## Finding the biaxial strain in the (10-10) plane at which MoP (WC type) reaches a chosen product of resistivity and mean free path

Calculations with PBEsol in the unnamed plane-wave code are used to find out which biaxial strain in the (10-10) plane brings the product of resistivity and mean free path of MoP (WC type) to 10.95 ×10⁻¹⁶ Ω m², to within 0.02 ×10⁻¹⁶ Ω m². No settings other than 0, +1.5, +3 and +4.5 % can be used in the calculations.

A first run is made at +4.5 %, and it gives 11.29 ×10⁻¹⁶ Ω m². Since the first result was too high and it came from the setting at the very end of the range, the search had to move in the only direction left. This led to +3 %, which gave 11.17 ×10⁻¹⁶ Ω m². From the last two runs, a straight line would reach the target near +0.2 %. Since the nearest available setting is 0 %, the next run uses it and gives 10.94 ×10⁻¹⁶ Ω m². Since this lies within the tolerance, no further runs are needed.